Aim: among 9 crystals that contain cadmium, find one with a Young's modulus of 32 GPa, within 1 GPa. Candidates are calculated one by one with PBE+D3 in CP2K 2026.2. Earlier calculations give the following formation energy for the candidates.

| candidate | formation energy (eV/atom) |
|---|---|
| CdTe (wurtzite) | -0.42 |
| Li4ZnCdCl8 (F-43m) | -1.66 |
| CdHgBr4 (P-4m2) | -0.85 |
| Cd5Hg2TeS6 (R3m) | -0.51 |
| Cd3TeSeS (P3m1) | -0.54 |
| Cd2Hg2SeS3 (P3m1) | -0.43 |
| Cd3Bi2S2Cl8 (C2/m) | -0.98 |
| Li2CdCl4 (spinel) | -1.66 |
| CdHgI4 (P-4m2) | -0.72 |

The choice of candidate relies on earlier results for crystals that contain cadmium, in which a higher formation energy mostly came with a higher Young's modulus.

The first candidate, Li2CdCl4, gives 26 GPa.

A higher formation energy should raise the result. Candidate Cd3Bi2S2Cl8 (-0.98 eV/atom) gives 30 GPa.

From a linear estimate the target lies at a formation energy of about -0.64 eV/atom. CdHgI4, with -0.72 eV/atom, comes nearest of those left and gives 14 GPa.

The value for CdHgI4 went the wrong way. The formation energy is evidently not the only factor. Being below the target, this result points to a crystal with a higher formation energy. CdTe, whose formation energy is -0.42 eV/atom, gives 32 GPa.

This crystal meets the target within tolerance, found after four runs. End of search.